For CdPbSe2 (R3m), the aim is to locate the pressure at which the density equals 6.134 g/cm³ within 0.030 g/cm³. The runs below were done with PET-MAD-S 1.6 in UPET 0.3.1. Calculations for this entry are available only at 0, 1, 2 and 4 GPa.

A first calculation at 0 GPa returns 5.874 g/cm³. Given that pressure raises the density, a result that is too low calls for a move toward 2 GPa. The run there gives 6.192 g/cm³. The results at 0 GPa and 2 GPa enclose the target. The run at 1 GPa, which lies between them, comes out at 6.040 g/cm³. Although 1 GPa and 2 GPa are adjacent settings whose results enclose the target of 6.134 g/cm³, neither falls within the tolerance, so the search finds no match. Of the two, 2 GPa comes closest at 6.192 g/cm³. A linear interpolation between them suggests the target would be reached near 1.6 GPa.